The goal here is to find, among 12 crystals of space group R-3m, a crystal with a density of 5.64 g/cm³, within 0.20 g/cm³. Each candidate is calculated separately with SCAN in GPAW 26.7.0.

We already have the mean atomic mass for all candidates, as listed below.

| candidate | mean atomic mass (u) |
|---|---|
| NaCoO2 | 28 |
| CuPt | 129 |
| NaSbN2 | 43 |
| GaAuTe2 | 130 |
| LiScS2 | 29 |
| ZrHf | 135 |
| SrCaO2 | 40 |
| LiNiO2 | 24 |
| Zr3SiO8 | 36 |
| LiNbN2 | 32 |
| NaTaN2 | 58 |
| Y | 89 |

We can narrow the search with a trend seen in earlier results for crystals of space group R-3m: those with a higher mean atomic mass mostly also have a higher density.

1. For CuPt, the first candidate, the calculated density is 16.13 g/cm³.
2. Too high. The next choice is LiNiO2, with a lower mean atomic mass of 24 u, and it yields 4.83 g/cm³.
3. Drawing a straight line through the previous two points, the target should be near a mean atomic mass of 32 u. The nearest remaining candidate is LiNbN2, at 32 u, which gives 5.12 g/cm³.
4. The linear estimate from the last two results is a mean atomic mass of about 46 u. The closest remaining candidate is NaSbN2, with 43 u, and it yields 5.77 g/cm³.

The search ends here, as this crystal matches what we were looking for.